Target: an elastic constant C13 of 116.3 GPa, within 4.0 GPa. Candidates: 15 crystals of space group P4/mmm that contain ruthenium. Method: PBE in VASP, one calculation at a time. Below is the formation energy for each candidate, taken from earlier calculations.

| candidate | formation energy (eV/atom) |
|---|---|
| TaCu2Ru | -0.0203 |
| Fe2NiRu | 0.1412 |
| Al2RhRu | -0.8866 |
| VRuSi2 | -0.3960 |
| Al2CoRu | -0.6208 |
| Al2NiRu | -0.6939 |
| TaRuC2 | 0.1418 |
| TaAlRu2 | -0.6594 |
| TaCoRu2 | -0.1942 |
| CoRu2W | -0.0245 |
| La2AlRuO6 | -2.6395 |
| CoRuSi2 | -0.4970 |
| CuRu3 | 0.2319 |
| NiRuSi4 | -0.3474 |
| NiRuSi2 | -0.4452 |

Earlier data on crystals of space group P4/mmm that contain ruthenium help here. Those with a higher formation energy tend to have a higher elastic constant C13. So the formation energy points to the next candidate. The first candidate is CoRuSi2. Its elastic constant C13 comes out at 151.3 GPa. The result is above the target. So the next pick is Al2RhRu, with a lower formation energy of -0.8866 eV/atom. It gives 128.3 GPa. Too high. Next comes a crystal with a lower formation energy, La2AlRuO6 (-2.6395 eV/atom). Result: 119.7 GPa. That is close enough to 116.3 GPa. This crystal is the answer.